# Finding the pressure at which W2MoS9 (Cmmm) reaches a target lattice parameter b

To find the pressure that brings the lattice parameter b of W2MoS9 (Cmmm) to 15.6757 Å (tolerance 0.0070 Å), we ran a series of r2SCAN calculations in VASP. Within this study, runs can be made at 0, 0.5, 1 and 2 GPa and at no other setting.

We started at 0 GPa, which gives 15.6963 Å. At this stage the result was too high. It is known that pressure usually shortens the lattice parameters, so 0.5 GPa was chosen next, giving 15.6594 Å. Linear interpolation between the results for the adjacent settings 0 GPa and 0.5 GPa reaches the target of 15.6757 Å at about 0.28 GPa, but no available setting lies there. Both results fall outside the tolerance, and the closer one, 15.6594 Å, belongs to 0.5 GPa.